For ZrTiO4 (P2/c) I wanted the thickness of a film with (001) faces at which the mean nearest-neighbour distance reaches 1.942 Å, within 0.001 Å. I searched for it with SevenNet-l3i5 calculations in SevenNet. The available settings are 5.1, 7.6, 10.2 and 12.7 Å. No runs are possible between or beyond these values.

At 5.1 Å, the first run gave 1.913 Å. Starting from the extreme setting gave a result below the target, so there was only one direction left to go. I moved to 7.6 Å, and the result was 1.942 Å. Since this lies within the tolerance, no further runs were needed. The search took two runs in total.